**Screening crystals that contain hafnium for a given formation energy**

The goal is a crystal with a formation energy of −3.17 eV/atom. A deviation of up to 0.10 eV/atom is accepted. There are 14 crystals that contain hafnium to choose from. We calculate them one by one with PBE in Quantum ESPRESSO 7.5. The mean nearest-neighbour distance of each candidate is known from earlier calculations. The values are listed below.

```
candidate,mean nearest-neighbour distance (Å)
HfCrN2 (P-3m1),2.18
Sc2Hf2InN5 (R-3m),2.27
Zr3Hf3WN7 (I4mm),2.24
SrCaHfTiO6 (F-43m),2.15
HfNi2Si2 (I4/mmm),2.39
Hf2TiO6 (Immm),2.14
Hf6CN5 (P-3m1),2.27
SrHfSb2Se2 (P4mm),2.89
ZrHfTiN3 (Imm2),2.21
Hf3Ti2N5 (R-3m),2.21
HfTiCo3Si3Ge (Pm),2.39
HfMnF6 (Fm-3m),2.03
ZrHfTi2S8 (Pm),2.49
ZrHf3Nb2N6 (P3m1),2.24
```

The choice follows a trend seen in earlier results for crystals that contain hafnium. Those with a larger mean nearest-neighbour distance mostly have a higher formation energy.

HfMnF6 is calculated first. It gives −3.31 eV/atom. This lies below the target. We therefore try Hf2TiO6, whose mean nearest-neighbour distance is larger, at 2.14 Å. Its result is −3.20 eV/atom. The crystal matches the target within the tolerance. The search ends.